Selecting one of the crystals that contain strontium by its volume per atom

Out of 11 crystals that contain strontium we seek one whose volume per atom is 15.014 Å³ to within 0.700 Å³, computing the volume per atom for one candidate at a time with LAK in VASP.

The mean atomic mass of each candidate is already known and is listed below.

| candidate | structure | mean atomic mass (u) |
|---|---|---|
| SrBIF4 | F-43m | 43 |
| SrSnS3 | cubic perovskite | 61 |
| CsSrBr3 | Pnma | 92 |
| SrPd2As2 | I4/mmm | 90 |
| Sr2HfO4 | I4/mmm | 60 |
| Sr2AlSbO6 | Fm-3m | 42 |
| Sr2TiO4 | I4/mmm | 41 |
| SrSnSe3 | cubic perovskite | 89 |
| Sr2MgSi2O7 | P-42_1m | 31 |
| Sr2NCl | R-3m | 56 |
| SrSnO3 | R-3 | 51 |

A guide for the search comes from earlier results for crystals that contain strontium. Within this group, a higher mean atomic mass mostly goes with a larger volume per atom.

Candidate 1 is SrSnS3, giving 25.350 Å³. Since the value is too high, the next crystal should have a lower mean atomic mass. The choice is Sr2MgSi2O7, at 31 u, and it yields 13.945 Å³. From the last two points, a straight line suggests a mean atomic mass of about 34 u. Among those left, Sr2TiO4 is closest at 41 u. Its result is 13.969 Å³. Because the last result falls short of the target, Sr2AlSbO6 is taken next for its higher mean atomic mass of 42 u. Its result is 11.911 Å³. The rule of thumb fails for Sr2AlSbO6, whose result moved away from the target. The mean atomic mass is not all that counts, and further candidates are tried. Since the value is too low, the next crystal should have a higher mean atomic mass. The choice is SrSnO3, at 51 u, and it yields 14.999 Å³. With this the search is complete. This crystal meets the target of 15.014 Å³ within the tolerance.